What strain along [100] under uniaxial stress brings the density of Ba2CaHf3O9 (Amm2) to 7.67 g/cm³, within 0.01 g/cm³? This was settled by calculations with PBE, using VASP. Calculations are restricted to the settings -2.4, -1.2, 0, +1.2 and +2.4 %, and no others can be run.

At -1.2 %, the first run gave 7.63 g/cm³.

Because the result so far was too low and stretching a crystal usually lowers its density, -2.4 % was chosen next. It gave 7.67 g/cm³. The tolerance is met by this value, so the search was concluded.